At what biaxial strain in the (0001) plane does the mean nearest-neighbour distance of CoNiRuSi6 (P3m1) come to 2.3197 Å, within 0.0010 Å? This is answered by calculations with PBEsol, carried out in VASP 6.6.1. The settings covered by the runs are 0, +1, +2 and +3 %. No other settings can be checked with this data.

The first run, at 0 %, gives 2.3116 Å. So far the value is too low. It is known that stretching a crystal usually moves its atoms apart. This points to +2 % as the next setting, and the run there gives 2.3291 Å.

Drawing a straight line through the last two results puts the target near +0.9 %. The closest setting that can be used is +1 %, and it gives 2.3202 Å. That lies close enough to the target of 2.3197 Å, so no further runs are needed.

The table below lists all of the runs described above, in the order in which they were made.

| strain (%) | mean nearest-neighbour distance (Å) |
|---|---|
| 0 | 2.3116 |
| 2 | 2.3291 |
| 1 | 2.3202 |